For Sc3AlO6 (R3), the goal is a volume per atom of 10.738 Å³ within 0.070 Å³, and the share of Sc replaced by Ga that gives it is sought through PBEsol calculations in VASP 6.6.1. The available settings were limited to 0, 33.3, 66.7 and 100 %.

A first run is made at 33.3 % and gives 10.203 Å³. Since the value is below the target and a single run gives no direction, a second run follows at 66.7 %, giving 9.914 Å³.

That step was in the wrong direction. On the other side, at 0 %, the result is 10.737 Å³. With this value inside the tolerance, the search stops after three runs.